The question here is which biaxial strain in the (001) plane brings the density of WMoN2 (Imm2) to 12.200 g/cm³, within 0.030 g/cm³. We answer it with PBE calculations in VASP 6.6.1. Runs are possible at 0, +1.2, +2.4 and +3.6 %, and at no other settings.

We start at +2.4 % and get 12.023 g/cm³.

The value so far is too low. Since stretching a crystal usually lowers its density, the next setting to try is +1.2 %, which gives 12.218 g/cm³. This is close enough to the target of 12.200 g/cm³, and the search stops.